Screening indium vacancies by defect formation energy

The aim is to find, among 11 indium vacancies, one with a defect formation energy of 1.466 eV ± 0.080 eV. Candidates are calculated one by one with MACE-MPA-0 in MACE. The outward shift of the neighbours of each candidate is known from earlier calculations:

```
candidate   crystal structure                                                defect  mean outward shift of neighbours (Å)
LiLaIn6                P4/mmm  In vacancy (next to 8 In and 4 La), cell of 31 atoms                                   0.0
GaInSbAs                   Pm            In vacancy (site 3 of 3), cell of 23 atoms                                  -0.3
AlIn2N3                  P3m1            In vacancy (site 3 of 4), cell of 35 atoms                                   0.1
Al3InSb4                P-43m                          In vacancy, cell of 31 atoms                                  -0.3
In5Sb2AsP2                 Cm            In vacancy (site 2 of 5), cell of 29 atoms                                  -0.6
In6P5N                   C222            In vacancy (next to 1 N), cell of 23 atoms                                   0.4
In5As4P                   R3m            In vacancy (site 2 of 5), cell of 29 atoms                                  -0.3
GaIn2Se4                    –     In vacancy (4-fold site), sheet, cell of 27 atoms                                  -0.4
GaIn2As3                   Cm            In vacancy (site 3 of 4), cell of 35 atoms                                  -0.3
GaInAs2                 P-4m2                          In vacancy, cell of 31 atoms                                  -0.3
YScInN3                  Imm2                          In vacancy, cell of 29 atoms                                   0.1
```

In earlier results for indium vacancies, outward shift of the neighbours and defect formation energy mostly rise together. We pick candidates with this in mind.

1. The first candidate is the In vacancy in YScInN3. Its defect formation energy comes out at 2.857 eV.
2. This is too high. A crystal with a smaller outward shift of the neighbours is next: the In vacancy in GaInSbAs, with -0.3 Å. It gives 1.517 eV.

This meets the target of 1.466 eV. The search ends here.